Among 13 films that contain sodium, a crystal with an ionisation energy of 5.245 eV, within 0.200 eV, was sought. Candidates were calculated one after another using PBEsol in GPAW. These calculations started from structures that had already been relaxed with r2SCAN.

Values of band gap for each candidate, taken from earlier calculations, were as follows.

```
candidate       crystal structure    film  band gap (eV)
NaSnP(11-20)               P6_3mc   9.8 Å            0.2
NaReO4(001)                I4_1/a   8.7 Å            3.5
Na3BiO4(010)                 P2/c  13.4 Å            1.0
NaNO2(100)                   Imm2   5.3 Å            2.2
NaBiF6(001)                 Fm-3m  13.0 Å            2.8
Na3Sb(0001)              P6_3/mmc  19.1 Å            0.5
NaYS2(11-20)                 R-3m   9.8 Å            1.8
Na2Se(110)           antifluorite   4.8 Å            2.2
NaTaN2(11-20)                R-3m   9.3 Å            1.5
NaI(001)                rock salt  12.8 Å            3.7
NaMoO3F(010)               P2_1/m   7.4 Å            3.0
NaLuSeS(110)               I4_1md  11.9 Å            2.1
NaInSe2(11-20)               R-3m   7.9 Å            1.8
```

Candidates were picked using a trend seen in earlier results for films that contain sodium, where those with a larger band gap mostly showed a higher ionisation energy.

The search began with Na3BiO4(010), whose ionisation energy came out as 4.718 eV. To bring the value up toward the target, NaTaN2(11-20) was taken next for its larger band gap of 1.5 eV. The result was 3.869 eV. With NaTaN2(11-20), the value went the wrong way despite the rule of thumb, so band gap was not the only factor. The search was continued. Being too low, the value called for a crystal with a larger band gap. NaNO2(100), at 2.2 eV, was chosen and gave 5.225 eV. This crystal met the tolerance, and the search ended with it. In total, three runs were made.